### Selecting among arsenic-doped crystals by maximum gap near the Fermi level

Which of 9 arsenic-doped crystals has a maximum gap near the Fermi level of 0.391 eV, within 0.030 eV? The maximum gap near the Fermi level is determined for one candidate at a time with GPAW using PBE+D3(BJ).

Earlier calculations provide the change in volume per atom for every candidate, as summarised below.

```
candidate  crystal structure                                                                defect  change in volume (%)
GaAlP2                   R3m  As-doped, +4.5% biaxial strain in the (0001) plane, cell of 28 atoms                   0.4
GaInSeS                  R3m                                            As-doped, cell of 28 atoms                  −0.8
HfSnSeS3                P3m1                                            As-doped, cell of 24 atoms                  −1.1
AlGa3P4                P-4m2                                            As-doped, cell of 32 atoms                   0.7
WMo3TeSe7                 Cm                                            As-doped, cell of 24 atoms                  −1.1
W4Te3Se5                P3m1                                            As-doped, cell of 36 atoms                  −1.1
GaSe                   P-6m2                                            As-doped, cell of 32 atoms                  −1.0
WSe2                P6_3/mmc                                            As-doped, cell of 24 atoms                  −0.9
Ga2TeSe                  R3m    As-doped, −1% biaxial strain in the (0001) plane, cell of 28 atoms                  −1.8
```

The choice of candidates was guided by earlier results for arsenic-doped crystals, in which a larger change in volume per atom is mostly accompanied by a larger maximum gap near the Fermi level.

The search starts with As-doped GaAlP2, for which the calculation gives 0.961 eV. The value lies above the target, which points to a candidate whose change in volume per atom is smaller. For As-doped WSe2, with −0.9 %, the result is 0.626 eV. The linear estimate points to a change in volume per atom of about −1.8 %, and among the crystals still available As-doped Ga2TeSe, at −1.8 %, lies closest. It gives 0.305 eV. Too low a result leads next to As-doped WMo3TeSe7, whose change in volume per atom of −1.1 % is larger, and the calculation gives 0.373 eV. As this result meets the target within the tolerance, this crystal is the one being looked for, and the search was complete after four runs.